### Search among crystals that contain gallium for a given band gap

Among 11 crystals that contain gallium, one with a band gap of 3.9 eV, within 0.2 eV, is sought. The band gap is obtained with HSE06@PBE in GPAW 26.7.0, one candidate per run. All structures had previously been relaxed with PBE. Known values of mean atomic mass for all candidates are listed here.

\begin{tabular}{lr}
\hline
candidate & mean atomic mass (u) \\
\hline
Ga8AsP7 (F-43m) & 53 \\
Al2GaIn5P8 (Amm2) & 59 \\
Al3GaO6 (R32) & 25 \\
GaInBN3 (Cm) & 40 \\
Al3Ga3P5N (Pmm2) & 38 \\
Ga2TeS2 (I4\_1md) & 66 \\
Al3GaO6 (R3) & 25 \\
Al2Ga3Sb3AsP (Cm) & 73 \\
LaYGa2O6 (P-3m1) & 46 \\
GaHO2 (Pa-3) & 26 \\
Al2Ga2Sb3As (Amm2) & 79 \\
\hline
\end{tabular}

The candidates are crystals that contain gallium. For such crystals that contain gallium, earlier results link a higher mean atomic mass with a smaller band gap in most cases. The choice relies on this link. The search starts with Al3GaO6 (R3), which gives 6.3 eV. Above target. Next is LaYGa2O6, chosen for its higher mean atomic mass (46 u), with the result 4.0 eV. The result matches the target of 3.9 eV within the tolerance, so this crystal is the one sought.